The task is to find, among 16 gallium-doped crystals, one with a maximum gap near the Fermi level of 4.07 eV ± 0.10 eV. The candidates are calculated one after another with PBE in Quantum ESPRESSO 7.5.

For each candidate, the table lists the distance to the site's neighbours obtained in earlier calculations.

\begin{tabular}{lrrr}
\hline
candidate & crystal structure & defect & mean distance to neighbours (Å) \\
\hline
Ge2SiN4 & Cc & Ga-doped, cell of 28 atoms & 1.93 \\
MgZnF4 & Cmmm & Ga-doped, −2\% biaxial strain in the (001) plane, cell of 24 atoms & 2.11 \\
ZrMnO3 & R3c & Ga-doped, cell of 40 atoms & 2.08 \\
Pb3TeSe2 & C2/m & Ga-doped, cell of 30 atoms & 3.10 \\
Si7Ge5 & P3m1 & Ga-doped, cell of 36 atoms & 2.44 \\
Si3Ge & R-3m & Ga-doped, cell of 32 atoms & 2.41 \\
ZrHfO4 & I-4m2 & Ga-doped, cell of 30 atoms & 2.03 \\
Zn3CdS4 & P-43m & Ga-doped, cell of 32 atoms & 2.43 \\
HfTiGe2O8 & I-4m2 & Ga-doped, cell of 24 atoms & 1.86 \\
Sc2Si2O7 & C2/m & Ga-doped, cell of 33 atoms & 1.84 \\
SiO2 & P4\_12\_12 & Ga-doped, cell of 24 atoms & 1.84 \\
MgZn5O6 & Cm & Ga-doped, cell of 24 atoms & 1.92 \\
ZnCdTe2 & P-4m2 & Ga-doped, cell of 32 atoms & 2.80 \\
CuAgHgI4 & P222 & Ga-doped, cell of 28 atoms & 2.85 \\
In2CdO4 & spinel & Ga-doped, cell of 28 atoms & 1.97 \\
HfGeO4 & Cmmm & Ga-doped, cell of 24 atoms & 2.04 \\
\hline
\end{tabular}

For gallium-doped crystals, earlier results suggest that a larger distance to the site's neighbours usually comes with a smaller maximum gap near the Fermi level, so the choice follows that trend. For Ga-doped Si3Ge, chosen first, the result is 0.38 eV. The result is below the target. The next candidate should have a smaller distance to the site's neighbours, and Ga-doped Sc2Si2O7 (distance to the site's neighbours 1.84 Å) gives 4.07 eV. Its result lies within the tolerance, so this is the crystal that was looked for.